This search covers 15 crystals that contain aluminium. The goal is a band gap of 2.1 eV, within 0.2 eV. Each candidate is calculated in turn with PBE in SIESTA. Geometries were taken from a PBEsol relaxation done beforehand. For every candidate, the mean atomic mass is already available. The list follows.

```
candidate           mean atomic mass (u)
NbCrAlC (P6_3mc)                    46.0
ScAl2GaN4 (Pm)                      28.1
Al5InAs2P4 (P1)                     43.6
Al3Ni2Au3 (P4mm)                    98.7
YAlO3 (Pnma)                        32.8
Al6SbAs3P2 (Cm)                     47.5
ZrAl2PbO6 (R32)                     44.8
Y2AlN3 (R3)                         41.1
AlCoRh (P3m1)                       62.9
Y2ScAlGa4N8 (P3m1)                  40.0
Al2O3 (C2/m)                        20.4
AlInAsP (P3m1)                      61.9
Al6SbAsP4 (Cm)                      40.2
Al6Co2CuPt3 (Pmm2)                  77.4
ScAl4Ga2InO12 (P1)                  30.0
```

The choice of candidate relies on earlier results for crystals that contain aluminium. In those results, the band gap is mostly smaller where the mean atomic mass is higher.

The first crystal tried is NbCrAlC, with a band gap of 0.0 eV. The value falls short of the target. The search moves to a lower mean atomic mass. ScAl2GaN4 has 28.1 u and gives 3.3 eV. By a straight line through the last two results, the target lies near a mean atomic mass of 34.6 u. The next candidate is YAlO3, with 32.8 u. It gives 5.7 eV. This goes against the rule of thumb. YAlO3 moved the result away from the target. Factors other than the mean atomic mass play a part. Since the result is too high, we turn to a higher mean atomic mass and take ZrAl2PbO6 (44.8 u). It gives 2.1 eV. This crystal reaches 2.1 eV within the tolerance. The search stops here.